# Step by step: reaching a chosen change in volume per atom in YCd3 (Fm-3m) by changing the pressure

Here we search for the pressure that gives YCd3 (Fm-3m) a change in volume per atom of -5.01 %, with a tolerance of 0.20 %, by running r2SCAN+rVV10 calculations in VASP. Runs are available at 1, 2, 3 and 4 GPa and at no other settings.

The first run, at 3 GPa, gives -3.83 %.

We are above the target, so we need a second point to see the trend. At 4 GPa we get -4.93 %.

That result is close enough to -5.01 %, and we can stop.